The question is at which shear strain between [0001] and [1-100] the mean nearest-neighbour distance of GaAs (wurtzite) reaches 2.4444 Å, within 0.0005 Å. Calculations with PBEsol in VASP 6.6.1 answer it. No runs can be made at settings other than 0, +1.8, +3.6 and +5.4 %.

The first setting is 0 %. It yields 2.4480 Å.

The first run used a setting at one end of the range. Its result was too high. Only settings on one side now remain. The next run uses +3.6 %. It gives 2.4406 Å.

A straight line through the last two runs reaches the target at about +1.8 %. The nearest available setting is +1.8 %. It gives 2.4441 Å.

This value is within the tolerance around the target of 2.4444 Å. The search is complete after three runs.